The aim is to find the biaxial strain in the (001) plane at which the volume per atom of MgSiN2 (I-42d) reaches 10.929 Å³, within 0.005 Å³. This is determined from PBE calculations in GPAW. No runs can be made at settings other than 0, +0.75, +1.5 and +2.25 %.

A first run at 0 % yields 10.857 Å³. The next run uses +1.5 % and gives 10.926 Å³. It was chosen because the value so far is too low and stretching a crystal usually gives it more volume. This is within the tolerance, and the search ends here.